# Finding a wanted density among crystals that contain titanium

My question here is which of 9 crystals that contain titanium reaches a density of 4.889 g/cm³, with a tolerance of 0.100 g/cm³. I answered it by calculating candidates one after another with BLYP in SIESTA 5.4.2. I list here the mean atomic mass of the candidates, a quantity already available for all of them.

```
candidate           mean atomic mass (u)
TiMo3N4 (P2/m)                      49.0
TiAlNiCu (F-43m)                    49.3
MgTiN2 (P3m1)                       25.0
TiMn4Al8 (I4/mmm)                   37.2
Ti2AlCuO6 (R3)                      28.2
HfTi3 (P4/mmm)                      80.5
PbTiO3 (R3m)                        60.6
Sr2TiNbO6 (P4/mmm)                  41.2
Ti3Nb2Ru5 (P2/m)                    83.5
```

Earlier results for crystals that contain titanium show that those with a higher mean atomic mass mostly have a higher density. I use this to guide the choice of the next candidate.

1. For Ti3Nb2Ru5, the first candidate, I obtain 8.764 g/cm³.
2. Since the value exceeds the target, the next candidate should have a lower mean atomic mass. I chose Sr2TiNbO6 (41.2 u) and obtained 5.159 g/cm³.
3. On a linear estimate, the target corresponds to a mean atomic mass of about 38.0 u. Among the candidates not yet tried, TiMn4Al8 is closest with 37.2 u. Its result is 4.245 g/cm³.

In all, I made three runs in this search. On the evidence of those runs and of the rule by which candidates were chosen, the crystal I was seeking should have a mean atomic mass between 37.2 u and 41.2 u, but no candidate left untried lies in that interval. The closest value among my results was 5.159 g/cm³, obtained for Sr2TiNbO6.